### Search over biaxial strain in the (001) plane for a target strain normal to the plane of InP (zinc blende)

It is to be determined at which biaxial strain in the (001) plane the strain normal to the plane of InP (zinc blende) is −2.093 %, with a tolerance of 0.200 %. PBE calculations in GPAW are used for this. The choice of setting is confined to -2, -1, +1 and +2 %, as runs cannot be performed anywhere else.

A first run was made at −1 %, giving 1.050 %. It is known that a crystal that is stretched in a plane usually gets thinner across it. As the current value is too high, +2 % is chosen for the next run, and a value of −2.146 % is obtained. This agrees with the target of −2.093 % within the tolerance. The search is therefore completed, after two runs. By interpolation between the runs, a value of exactly −2.093 % is expected at about +1.95 %.